The aim of this search is to find the strain along [100] under uniaxial stress at which the transverse strain of Mg2Zn3O5 (Imm2) reaches −0.774 %, within 0.080 %. Each setting is checked by a calculation with rigid-ion Morse in LAMMPS. Calculations are limited to a fixed set of settings, namely -2, -1, +1 and +2 %.

The first run, at +1 %, gives −0.399 %.

The value obtained so far is too high. Because a crystal that is stretched in one direction usually shrinks across it, the search moves to +2 %, which gives −0.820 %. This meets the target within the allowed tolerance, and the search ends with two runs in total.